Among 9 crystals that contain gallium, we look for one with a minimum direct gap of 3.574 eV, to within 0.200 eV. Candidates are calculated one after another with PBE0 in VASP 6.6.1. The crystal structures had been relaxed with r2SCAN beforehand.

The following table lists the mean atomic mass of the candidates, which is known beforehand.

| candidate | mean atomic mass (u) |
|---|---|
| GaInAs2 (Aem2) | 84 |
| Ga2AsP (P-4m2) | 61 |
| Ga2SbAs (Pmn2_1) | 84 |
| AlGaIn4As6 (Cm) | 84 |
| GaB2PN2 (P3m1) | 25 |
| AlGa3Sb2As2 (Pmm2) | 79 |
| GaAl3N4 (Cm) | 26 |
| GaInAs2 (R3m) | 84 |
| Ga2O3 (Pbcn) | 37 |

Earlier results for crystals that contain gallium show that those with a higher mean atomic mass mostly have a smaller minimum direct gap. This guides the choice of the next candidate. For AlGaIn4As6, the first candidate, the calculated minimum direct gap is 1.353 eV. The last result is too low, so the next candidate has a lower mean atomic mass: Ga2AsP, with 61 u. It gives 2.671 eV. To raise the result, Ga2O3 is taken next, with a lower mean atomic mass of 37 u. It gives 5.143 eV. The search ends without a match. From the results so far and the rule that guided the search, the wanted crystal should have a mean atomic mass between 37 u and 61 u, but none of the untried candidates falls in that interval. The closest result was that of Ga2AsP, at 2.671 eV.